### Ga2TeS2 (I4_1md): locating a target minimum direct gap as a function of pressure

For Ga2TeS2 (I4_1md), the pressure yielding a minimum direct gap of 2.060 eV to within 0.009 eV is sought. PBEsol calculations with GPAW 26.7.0 are used for this purpose. The accessible settings were limited to 0, 1, 2 and 4 GPa, and no intermediate values were considered.

A value of 2.097 eV results from the initial calculation at 0 GPa. The value from the first run at an extreme setting was found to be too high, which left settings on one side only. 1 GPa was taken next and gave 2.055 eV. With this value, the target of 2.060 eV is reached within the tolerance after two runs, and the search was stopped.